The aim is to find the biaxial strain in the (001) plane at which the strain normal to the plane of GaIn3P4 (P-4m2) comes to 1.714 %, within 0.200 %. Calculations with MACE-MPA-0+D3(BJ) in MACE 0.3.16 are used for this. Only the settings -1.6, -0.8, +0.8 and +1.6 % are available for runs.

At +0.8 %, the first calculation yields -0.943 %. It is known that a crystal that is stretched in a plane usually gets thinner across it. With the current value too low, this points to -1.6 % as the next setting, which gives 1.836 %. The target is 1.714 %, and this result falls within the tolerance. The search ends after two runs.